Screening crystals of space group C2 for a specified minimum direct gap

Which of 12 crystals of space group C2 has a minimum direct gap of 3.080 eV, within 0.200 eV? The minimum direct gap is calculated with PBE0@PBE in GPAW, one candidate at a time. Before these calculations, each structure was relaxed with PBE.

For all candidates the mean atomic mass is known and listed below.

```
candidate    mean atomic mass (u)
SiGe3Sn2N8                  42.53
Mg2SiSnN4                   31.43
ZnHg2Te3                   141.56
Sb2AsPO8                    39.78
TaNbN2                      75.47
Ca2WMoO8                    40.66
Si3Ge3N8                    29.59
Al3SbAs2O12                 30.25
In2AsPO8                    38.63
Li4NbSbO6                   28.20
Mg2Te3C2O3                  50.34
Mg2SiSnAs4                  61.89
```

Among crystals of space group C2, those with a higher mean atomic mass have mostly had a smaller minimum direct gap in earlier results, and the search uses this.

1. The search starts with Al3SbAs2O12, which gives 5.832 eV.
2. This is too high, so the next candidate has a higher mean atomic mass: TaNbN2, with 75.47 u. It gives 2.017 eV.
3. The last two results, joined by a straight line, suggest a mean atomic mass of about 62.87 u. The nearest candidate still available is Mg2SiSnAs4 at 61.89 u. It gives 2.077 eV.
4. The value falls short of the target, so the next candidate has a lower mean atomic mass. Ca2WMoO8, at 40.66 u, gives 5.834 eV.
5. Following a linear estimate, the target should lie at a mean atomic mass of about 56.22 u. No remaining crystal is closer to this than Mg2Te3C2O3, at 50.34 u. Its result is 2.644 eV.
6. Drawing a straight line through the two most recent results points to a mean atomic mass of roughly 49.02 u. Among the candidates left, SiGe3Sn2N8 lies closest, at 42.53 u, and its calculation returned 3.130 eV.

That is close enough to the target, and this crystal is the one looked for.